The question is this. At which strain along [1-100] under uniaxial stress does the volume per atom of Li5AgCl6 (P-3m1) reach 17.504 Å³, within 0.020 Å³? We answer it with calculations using PET-MAD-S 1.6 in UPET. Not every setting can be computed. The runs are limited to -4.5, -3, -1.5 and 0 %.

At 0 %, the starting point, the value comes out as 17.621 Å³. Here the result is too high. Since stretching a crystal usually gives it more volume, we can tell where to look rather than guess. The next run uses −1.5 %, and it yields 17.491 Å³. We are now within the tolerance, and the search is complete. If we interpolate between the runs, 17.504 Å³ is reached exactly at roughly −1.35 %.